Search among crystals that contain lithium for a target band gap

The band gap of 10 crystals that contain lithium is calculated one by one with PW91 in SIESTA 5.4.2 until one comes to 3.495 eV within 0.100 eV. Before these calculations, all structures had been relaxed with PBE.

Candidates listed with their known mean atomic mass:

```
candidate,mean atomic mass (u)
LiInCdNi (F-43m),73.22
Li2TaSbO6 (R-3),41.26
Li9Sn4 (P6_3/mmc),41.33
LiSb2 (Pa-3),83.49
Li2AgAuPd2O4 (Pmm2),59.56
Li2NbAsO6 (R3),27.77
Li2V3MnO8 (R3m),24.97
NaLiC2 (C2),13.49
Li2TaNbO6 (R3),38.37
NaLiGe2 (C2),43.80
```

The candidates are crystals that contain lithium. Earlier results for crystals that contain lithium indicate that a higher mean atomic mass mostly comes with a smaller band gap, and this guides which candidate is tried.

1. Starting with Li2TaSbO6, the calculated band gap is 2.735 eV.
2. The result falls short of the target. Next is Li2NbAsO6, whose mean atomic mass is lower at 27.77 u, and it gives 2.717 eV.
3. With Li2NbAsO6, the result moved the wrong way despite its mean atomic mass. Other factors play a part, and the search goes on. The next candidate, NaLiC2, has a lower mean atomic mass of 13.49 u and gives 3.542 eV.

This crystal is the one that was looked for. No further candidates are checked.